At what pressure does the mean nearest-neighbour distance of LiAuO (Fddd) reach 2.020 Å, within 0.004 Å? Calculations with PBE in SIESTA answer this question. The available runs are limited to 0, 5, 10, 15 and 20 GPa.

At 0 GPa, the calculation yields 2.045 Å.

The current value is too high. Since pressure usually brings the atoms closer together, the setting should move accordingly. The next run uses 5 GPa. Its value is 2.018 Å.

The tolerance is satisfied. The search therefore ends.